## Target net spin moment per atom among crystals of space group F222

Target: net spin moment per atom of 0.080 μB (tolerance 0.006 μB). Candidates: 8 crystals of space group F222. Method: PBE, VASP 6.6.1, one candidate per run. The volume per atom of each candidate is known from earlier calculations:

| candidate | volume per atom (Å³) |
|---|---|
| TiTaAl4 | 16.8 |
| Cr5Tl2Sn | 18.5 |
| TiAl4Mo | 16.0 |
| VWGe4 | 15.4 |
| SrCr2Ga2 | 22.6 |
| TiAl4W | 16.0 |
| VAlCu4O6 | 10.0 |
| TiNbAl4 | 16.8 |

Trend used for selection, valid for crystals of space group F222: a larger volume per atom usually goes with a smaller net spin moment per atom, according to earlier results. The search starts with SrCr2Ga2, which gives 0.000 μB. Since the value is below the target, Cr5Tl2Sn is chosen for its smaller volume per atom (18.5 Å³). Result: 0.000 μB. Too low. Next candidate with a smaller volume per atom: VWGe4 (15.4 Å³), result 0.101 μB. This is too high, so a crystal with a larger volume per atom is next: TiNbAl4, with 16.8 Å³. It gives 0.083 μB. This crystal is the one that was looked for.